We determine the biaxial strain in the (001) plane at which BaSrZr2O6 (Pmm2) attains a density of 5.612 g/cm³ to within 0.010 g/cm³, using MACE-MPA-0 in MACE 0.3.16. Only the settings -1.5, -0.75, 0, +0.75 and +1.5 % are admissible for the calculations.

We start at 0 % and obtain 5.521 g/cm³.

The value obtained so far is too low. It is known that stretching a crystal usually lowers its density, so the search moves to -1.5 % and obtains 5.612 g/cm³.

The search is complete after two runs, since this value matches the target within the tolerance.